Using VASP 6.6.1 with AM05, we go through 8 crystals of space group P-4m2, one at a time, to find a band gap of 1.3 eV within 0.1 eV. Structural relaxation was done in a separate step with r2SCAN, ahead of these calculations.

The candidates and their mean atomic mass, which is known in advance, are as follows.

| candidate | mean atomic mass (u) |
|---|---|
| Al3CuP2Se2 | 45.55 |
| Al3AsP2 | 36.30 |
| ZnCdSe2 | 83.93 |
| ZnCdTe2 | 108.25 |
| Ga2BiSb | 117.55 |
| Ga3AsP2 | 57.67 |
| Li4Ag2BiSb | 71.78 |
| In3AsP2 | 80.22 |

Earlier results give us a hint for crystals of space group P-4m2. Those whose mean atomic mass is higher mostly have a band gap that is smaller, so we pick candidates with that in mind.

1. The search begins with Al3CuP2Se2, which gives 0.9 eV.
2. We need to go up, so we try a lower mean atomic mass: Al3AsP2 at 36.30 u, which gives 1.3 eV.

That matches the target of 1.3 eV, so this is the crystal we were looking for, found after two runs.